A search was undertaken among 10 films that contain iron for a surface energy of 2.21 J/m², within 0.06 J/m². Candidates are treated individually, with PBEsol in VASP. Earlier calculations provide the mean nearest-neighbour distance for every candidate, as set out in the following table.

| candidate | crystal structure | film | mean nearest-neighbour distance (Å) |
|---|---|---|---|
| Nb2CrFe(110) | P4/mmm | 4.3 Å | 2.4358 |
| NbFeO4(010) | Cmmm | 13.4 Å | 1.9452 |
| Fe2NiSi(110) | F-43m | 3.9 Å | 2.3641 |
| Fe5Co(010) | Cmmm | 6.0 Å | 2.4132 |
| FeCoNi(110) | I4mm | 5.2 Å | 2.4134 |
| FeNiB2(010) | Amm2 | 5.7 Å | 1.9055 |
| FeCu(110) | P4/mmm | 8.7 Å | 2.4385 |
| V2FeRu(110) | P4/mmm | 4.1 Å | 2.3228 |
| FeNi2Pd2Pt(100) | C2 | 6.5 Å | 2.5360 |
| FeCoB2(100) | Pmn2_1 | 4.5 Å | 1.9318 |

For films that contain iron, a larger mean nearest-neighbour distance has mostly been accompanied by a lower surface energy in earlier results. This relation is used to direct the search. The first candidate is Fe5Co(010), whose surface energy comes out as 2.88 J/m². As the value is too high, the search moved to a larger mean nearest-neighbour distance, taking FeNi2Pd2Pt(100) (2.5360 Å). The outcome was 1.85 J/m². Joining the last two results by a straight line gives a mean nearest-neighbour distance of about 2.4931 Å for the target. Among those left, FeCu(110) (2.4385 Å) is nearest, and its result was 2.17 J/m². The result matches the target of 2.21 J/m², so this is the crystal that was looked for.